The question is simple: for which shear strain between [11-20] and [1-100] does the band gap of Sn2SeS3 (P3m1) come to 0.47 eV, within a margin of 0.01 eV? Calculations with PBE+D3 in Quantum ESPRESSO supply the answer. The crystal structures had already been relaxed with PBE+D3(BJ) before these calculations were made. The calculations can only be run at a fixed set of settings, however: 0, +0.75, +1.5 and +2.25 %.

A first calculation at 0 % comes out at 0.58 eV. The search began at an extreme setting, and the result came out too high. That leaves settings on one side only. Trying +0.75 % next gives 0.52 eV. If the last two results are joined by a straight line, the target lies at about +1.38 %. The nearest setting available, +1.5 %, gives 0.47 eV. The search is over: the run at +1.5 % gives 0.47 eV, which meets the target of 0.47 eV. It took three runs.

The full sequence of calculations, as described above, is set out in the table below.

```
strain (%),band gap (eV)
0,0.58
0.75,0.52
1.5,0.47
```